## Tuning the uniaxial stress of HfSeS (P3m1) by strain along [1-100] under uniaxial stress

For HfSeS (P3m1), we need the strain along [1-100] under uniaxial stress at which its uniaxial stress comes to 0.878 GPa within 0.200 GPa. We find it with LDA runs in GPAW. Any run has to use one of -1.5, -0.75, +0.75 and +1.5 %.

At +1.5 %, the first result is 1.940 GPa.

Next comes +0.75 %, chosen because more stretching needs more tensile stress and the value so far is too high. This run gives 0.981 GPa. This lies within the tolerance of the target, so the search ends after two runs.